# A target isotopically pure lattice thermal conductivity at 300 K among crystals of space group P3m1

Which of 8 crystals of space group P3m1 has an isotopically pure lattice thermal conductivity at 300 K of 19.43 W/(m K), within 2.00 W/(m K)? The isotopically pure lattice thermal conductivity at 300 K is calculated with r2SCAN in the unnamed plane-wave code, one candidate at a time.

The Debye temperature of every candidate is known from previous calculations. Here they are.

| candidate | elastic Debye temperature (K) |
|---|---|
| AlGaIn4N6 | 447 |
| Mg2ZnCdO4 | 401 |
| Si5Ge | 581 |
| ZnCdO2 | 279 |
| Zn3TeS2 | 300 |
| Ga2InAs2P | 327 |
| Al3GaIn2As6 | 324 |
| Ga2InSbAs2 | 276 |

Earlier results for crystals of space group P3m1 show a pattern. Those with a higher Debye temperature mostly have a higher isotopically pure lattice thermal conductivity at 300 K. That helps steer the search.

Starting with Si5Ge, we get 82.34 W/(m K). This is above the target. A candidate with a lower Debye temperature should help, and Ga2InAs2P has one, at 327 K. Its result is 19.18 W/(m K). This crystal is the one the search was looking for.